At which share of Mn replaced by Ti does the distance to the site's neighbours of MnGaPt (P6_3/mmc) reach 2.778 Å, within 0.001 Å? Calculations with LDA in VASP answer this. For this question the available settings are 0, 8.33, 16.67 and 25 %, and the answer must be drawn from among them.

The search starts at 8.33 %, where the calculation gives 2.772 Å. Too low, then. To learn which way the value moves, a second run is made at 0 %, yielding 2.763 Å.

By a linear estimate from the two latest runs the target lies at about 13.9 %, so the next run is made at 16.67 %, the nearest setting available. It gives 2.778 Å. This lies within the tolerance of the target, so the search ends after three runs.